Reaching a chosen density in Cu2Ag3AuSn2 (Amm2) by adjusting biaxial strain in the (001) plane

For Cu2Ag3AuSn2 (Amm2), we search for the biaxial strain in the (001) plane that yields a density of 10.94 g/cm³, allowing a deviation of 0.01 g/cm³. Each trial is a calculation with PBEsol in GPAW. The calculations, however, can only be carried out at -2.25, -1.5, -0.75 and 0 %, and at no other settings.

At 0 %, the initial run gives a value of 10.84 g/cm³. The result up to this point is too low. It is known that stretching a crystal usually lowers its density, so the setting has to be shifted accordingly, and with −1.5 % the calculation gives 10.94 g/cm³. Since this is within the tolerance, no further runs are needed, and the search ends after two runs.